Finding the biaxial strain in the (110) plane at which ZrGeO4 (I-4m2) reaches a target density

The question here is the biaxial strain in the (110) plane at which the density of ZrGeO4 (I-4m2) comes to 5.06 g/cm³, within 0.01 g/cm³. It is answered by calculations with LDA in VASP. Calculations can be done at 0, +1.5, +3 and +4.5 % and at no other setting.

Starting at 0 %, the result is 5.17 g/cm³. It is known that stretching a crystal usually lowers its density. With the current value too high, the search continues at +1.5 %, which yields 5.11 g/cm³. The last two runs, joined by a straight line, point to about +2.8 %. At +3 %, the nearest setting available, the result is 5.05 g/cm³. This agrees with 5.06 g/cm³ to within the tolerance, and the search is complete.